This study identifies, by calculation, the biaxial strain in the (001) plane required for the mean nearest-neighbour distance of MoSiC (I4mm) to equal 2.28 Å within 0.01 Å. All runs use PBE as implemented in VASP. The settings considered here are limited to -1.6, -0.8, 0 and +0.8 %.

An initial run at +0.8 % yields 2.21 Å. With the extreme setting yielding an insufficient value in the first run, the remaining candidates all lie on a single side. The subsequent calculation at 0 % returns 2.23 Å. A linear estimate based on the last two runs places the target near -2.00 %. The closest setting available is -1.6 %, which yields 2.28 Å. As this matches 2.28 Å within the tolerance, the procedure is complete after three runs.